This section determines the share of Al replaced by Ga at which AlN (zinc blende) attains a volume per atom of 11.37 Å³, within 0.08 Å³, using PBE calculations carried out in Quantum ESPRESSO 7.5. Calculations are available at 0, 25, 50, 87.5 and 100 % and at no other settings.

The search opens with a run at 87.5 %, which gives 11.62 Å³. This is too high. Since a single run does not show in which direction to move, a second run is made at 50 %. It gives 11.22 Å³. No available setting meets the target of 11.37 Å³ within the tolerance. It lies between the results for 50 % and 87.5 %, which are neighbours, and the nearer one is 50 %, giving 11.22 Å³. Joining the two results by a straight line gives about 64 %.